## Target mean nearest-neighbour distance: candidates among crystals of three elements

Using GPAW with PBE, we calculate the mean nearest-neighbour distance of 14 crystals of three elements one by one until one comes to 2.777 Å, within 0.040 Å.

The following table gives the known mean atomic mass for all candidates.

| candidate | structure | mean atomic mass (u) |
|---|---|---|
| Mn3Fe5Pt2 | R-3m | 83.42 |
| Rb3PBr6 | Fm-3m | 76.68 |
| LiGaS2 | I-42d | 35.20 |
| Pb2SeS | R-3m | 131.36 |
| V2Mn2O7 | C2/m | 29.43 |
| CsAu3S2 | P-3m1 | 131.32 |
| CrTlS2 | R3m | 80.12 |
| Zn4CuRe3 | Im-3m | 110.46 |
| Al2GaBi3 | P3m1 | 125.10 |
| Zr2TaB6 | R-3m | 47.58 |
| ZrTa2C3 | Immm | 81.53 |
| ZrTa2Si6 | C222 | 69.07 |
| NiPdSi2 | P2_1/m | 55.32 |
| Fe2NiSi | F-43m | 49.62 |

Among crystals of three elements, a higher mean atomic mass has mostly gone with a larger mean nearest-neighbour distance in earlier results, and the search uses this as a guide.

The calculation for Fe2NiSi, the first candidate, yields a mean nearest-neighbour distance of 2.450 Å. The value is short of the target, so we pick ZrTa2C3, whose mean atomic mass is higher at 81.53 u. The calculation gives 2.252 Å. Against the rule of thumb, ZrTa2C3 took the value further from the target. The mean atomic mass alone does not decide the outcome, and we go on. Since the value is below the target, we turn to Pb2SeS, with a higher mean atomic mass of 131.36 u. It returns 3.033 Å. A linear estimate from the last two results gives a mean atomic mass of about 115.03 u. The closest remaining candidate is Zn4CuRe3, at 110.46 u, which yields 2.624 Å. A straight line through the last two results puts the target at a mean atomic mass of about 118.28 u. Of the remaining candidates, Al2GaBi3 comes nearest (125.10 u), and it gives 2.785 Å. This is within the tolerance, so this crystal is the one sought.